The density of ZrHf2CN (R3m) as a function of biaxial strain in the (0001) plane

We ask at which biaxial strain in the (0001) plane the density of ZrHf2CN (R3m) reaches 10.93 g/cm³, within 0.02 g/cm³, and answer with PET-MAD-S 1.6 calculations in UPET 0.3.1. Runs are available at -1.5, -1, -0.5 and 0 % and at no other setting.

The first run, at 0 %, gives 10.69 g/cm³. The value so far is too low. Since stretching a crystal usually lowers its density, the search moves to −1 %, which gives 10.87 g/cm³.

A straight line through the last two runs reaches the target at about −1.33 %. The nearest available setting, −1.5 %, gives 10.96 g/cm³. The search ends without a suitable setting. The target of 10.93 g/cm³ lies between the results for −1.5 % and −1 %, which are neighbours, but neither falls within the tolerance. The closest is −1.5 %, with 10.96 g/cm³, and a straight line between the two results reaches the target at about −1.33 %.